**Searching crystals of space group I-4m2 that contain lead for a wanted mean nearest-neighbour distance**

In this exercise, the mean nearest-neighbour distance of 8 crystals of space group I-4m2 that contain lead is calculated one at a time with LDA in CP2K 2026.2 until one comes within 0.0200 Å of 2.4916 Å. Each candidate's mean atomic mass is given below. It does not need to be calculated:

\begin{tabular}{lr}
\hline
candidate & mean atomic mass (u) \\
\hline
Hg3Pb2Se5 & 141.10 \\
GePb & 139.91 \\
PbBi2Te4 & 162.22 \\
Hg3Pb2S5 & 117.65 \\
Hg3Pb2Te5 & 165.42 \\
Si2PbC3 & 49.90 \\
Si9Pb & 46.00 \\
Ge5Pb & 95.06 \\
\hline
\end{tabular}

In earlier results for crystals of space group I-4m2 that contain lead, crystals with a higher mean atomic mass mostly show a larger mean nearest-neighbour distance. That is the rule used here to select candidates.

Starting with Hg3Pb2Te5, the result is 2.8864 Å. Since the result is too high, we pick a crystal with a lower mean atomic mass, namely Hg3Pb2S5 (117.65 u), and get 2.6035 Å. Next, a linear estimate from the last two results gives a mean atomic mass of about 98.75 u, so Ge5Pb (95.06 u) is calculated. It gives 2.4793 Å. Ge5Pb meets the target of 2.4916 Å with 2.4793 Å, after three runs.